On the pressure at which ScGaIn2N4 (P3m1) attains a set mean nearest-neighbour distance

Target: a mean nearest-neighbour distance of 2.020 Å for ScGaIn2N4 (P3m1), within 0.002 Å, reached by adjusting the pressure. Each run is a PET-OMAD-S+D3(BJ) calculation in UPET 0.3.1. No settings other than 0, 2.5, 5, 7.5 and 10 GPa are available for runs.

The first run is made at 7.5 GPa. Result: 2.010 Å.

The value so far is too low. Since pressure usually brings the atoms closer together, 2.5 GPa was run next. It gave 2.029 Å.

A straight line through the last two runs reaches the target at about 4.9 GPa. The nearest available setting, 5 GPa, gives 2.019 Å.

This is within the tolerance of the target, and the search ends.